We screen 17 crystals that contain sulfur for a shear modulus of 29.4 GPa, within 0.8 GPa, calculating one candidate after another with Stillinger-Weber in LAMMPS 22 Jul 2025.

Earlier calculations give the volume per atom of each candidate, listed below.

```
candidate	structure	volume per atom (Å³)
Zn3Cd3Te2Se2S2	Pc	26.042
Cd7SeS6	R3m	25.227
Zn5Cd3S8	Pm	21.594
Zn2Hg4Te3Se2S	Pm	28.273
Zn2Cd2TeSe2S	P31m	25.782
Zn6Cd2Te2SeS5	Cmm2	23.648
Cd4TeSe2S	P-42m	28.429
Zn2Cd2TeSe2S	P3	25.760
Hg6Te5S	P-4m2	32.105
Cd4TeSeS2	I-4	27.646
Zn3Hg2Se4S	R3m	24.255
Hg6SeS5	P-4m2	25.603
Zn3Cd3Te2Se3S	Cm	26.515
Cd4HgS5	I-4	24.893
Zn4TeSeS2	Cm	22.871
ZnHg4S5	R3m	23.949
Hg4Se3S	P-43m	27.354
```

Earlier results for crystals that contain sulfur show that those with a larger volume per atom mostly have a lower shear modulus, which guides the choice.

1. The shear modulus of Cd7SeS6, the first candidate, comes out as 39.9 GPa.
2. Since the value exceeds the target, Cd4TeSe2S follows, with a larger volume per atom (28.429 Å³) and a result of 29.4 GPa.

This is within tolerance of the target, 29.4 GPa, so this crystal is the one sought. The search took two runs.